At which strain along [0001] under uniaxial stress does the minimum optical phonon frequency of Mg2SiO4 (P-3m1) equal 100.5 cm⁻¹, within 0.8 cm⁻¹? The question is answered by rigid-ion Morse calculations in LAMMPS 22 Jul 2025. Calculations can be carried out only at the following settings: -1, 0, +1 and +2 %.

A first calculation at 0 % gives a value of 110.8 cm⁻¹. Since the value is too high and its dependence on the setting is not yet known, a further run is made at +2 %. It gives 100.0 cm⁻¹. This result lies within the tolerance, and the search ended. By interpolation between the calculated points, the setting for exactly 100.5 cm⁻¹ is about +1.91 %.